Using PET-MAD-S 1.6 in UPET, runs at several settings of biaxial strain in the (110) plane are made until the strain normal to the plane of Cs2SiCl2F4 (I4/mmm) lies within 0.1 % of 0.7 %. At settings other than -1, -0.5, +0.5 and +1 %, no runs are possible.

Starting at -0.5 %, the result is 0.4 %. Here the value is too low. It is known that a crystal that is stretched in a plane usually gets thinner across it, so -1 % is chosen next. The run gives 0.7 %. Since this lies within the tolerance of the target value, no further runs are needed.